We search 10 crystals with the rock-salt structure for a volume per atom of 14.82 Å³ within 0.30 Å³, computing one candidate at a time with PBE in the unnamed code. The table below lists the mean atomic mass of every candidate, which is already known.

| candidate | mean atomic mass (u) |
|---|---|
| MgH | 13 |
| MgF | 22 |
| NbTe | 110 |
| HgS | 116 |
| CuP | 47 |
| MoP | 63 |
| KF | 29 |
| CrGe | 62 |
| HfB | 95 |
| PbO | 112 |

We pick candidates with a simple rule that holds for crystals with the rock-salt structure: a higher mean atomic mass usually comes with a larger volume per atom.

1. You start with MgH, which gives 11.77 Å³.
2. The value is too low. Next is KF, whose mean atomic mass of 29 u is higher, and the result is 19.91 Å³.
3. A straight line through the last two results puts the target at a mean atomic mass of about 19 u. Of the candidates left, MgF comes nearest with 22 u, and it gives 14.86 Å³.

That matches the target of 14.82 Å³, and the search ends after three runs.